Target: a maximum zone-centre phonon frequency without LO shift of 551.19 cm⁻¹, with a tolerance of 20.00 cm⁻¹, from a pool of 11 crystals of three elements. We calculate candidates one by one with r2SCAN in VASP 6.6.1.

Earlier calculations provide the mean nearest-neighbour distance for every candidate, listed in the following table.

| candidate | structure | mean nearest-neighbour distance (Å) |
|---|---|---|
| Ca3BiN | Pm-3m | 2.650 |
| ScNi3B2 | P6/mmm | 2.193 |
| NbAl6W | P4/mmm | 2.699 |
| TiAlPt2 | P4/mmm | 2.664 |
| InAuO2 | R-3m | 2.085 |
| PtMoSi | half-Heusler | 2.552 |
| YPtBi | half-Heusler | 2.904 |
| InAgO2 | R-3m | 2.108 |
| CsSN | Amm2 | 2.084 |
| ZrPdSn | half-Heusler | 2.755 |
| SnSiO3 | cubic perovskite | 1.991 |

For crystals of three elements, earlier results point to a pattern: when the mean nearest-neighbour distance is larger, the maximum zone-centre phonon frequency without LO shift is mostly lower. We choose candidates with that in mind. Starting with YPtBi, we get 162.37 cm⁻¹. That is too low, so the next pick has a smaller mean nearest-neighbour distance: PtMoSi, at 2.552 Å. It gives 252.63 cm⁻¹. Too low. We move to a smaller mean nearest-neighbour distance and take ScNi3B2, with 2.193 Å, which gives 618.81 cm⁻¹. So here is where the search ends. Going by the results so far and the rule we searched with, the crystal we want should have a mean nearest-neighbour distance between 2.193 Å and 2.552 Å. None of the untried candidates falls in that window. The closest we got was ScNi3B2, at 618.81 cm⁻¹.